At what pressure does the minimum optical phonon frequency of Si2GeSn (P3m1) reach 26 cm⁻¹, within 1 cm⁻¹? Calculations with GFN1-xTB in tblite were used to find out. Bear in mind that we can only look at 0, 1, 2 and 4 GPa, since those are the settings for which runs can be done here.

Starting from 0 GPa, the first result is 42 cm⁻¹. The first run sat at one end of the available settings and its value came out too high. That leaves only the settings on one side, so the next run uses 1 GPa, which gives 39 cm⁻¹.

The direction was right, but the step fell short. The next run, at 2 GPa, gives 35 cm⁻¹. A straight line through the last two runs reaches the target at about 4.2 GPa. The nearest available setting is 4 GPa, which gives 27 cm⁻¹. That meets the target within the tolerance, which ends the search after four runs.